Which of 8 crystals of space group I4/mcm has a Debye temperature of 144 K within 10 K? Candidates are calculated one after the other with PET-OMat-S in UPET 0.3.1. Values of volume per atom for each candidate, from earlier calculations, are listed below.

\begin{tabular}{lr}
\hline
candidate & volume per atom (Å³) \\
\hline
Mg2Ni & 17.078 \\
VMo4Si2Ge & 14.405 \\
PtPb2 & 24.476 \\
Al2Pt & 16.395 \\
Ta2Pt & 17.736 \\
In2Ni & 19.040 \\
AlPd3 & 14.934 \\
InTlTe2 & 34.901 \\
\hline
\end{tabular}

Among crystals of space group I4/mcm, a larger volume per atom has mostly been found together with a lower Debye temperature in earlier results. This trend is used to select candidates.

First run: Mg2Ni, with a Debye temperature of 371 K.

Too high. Moving to a larger volume per atom, the next run is PtPb2 (volume per atom 24.476 Å³), with a result of 112 K.

The result falls short of the target. The next candidate has a smaller volume per atom: In2Ni (19.040 Å³), which gives 199 K.

The search ends without a match. Based on the results so far and the selection rule, the wanted crystal should have a volume per atom between 19.040 Å³ and 24.476 Å³, but none of the remaining candidates falls in that range. The closest result was that of PtPb2, at 112 K.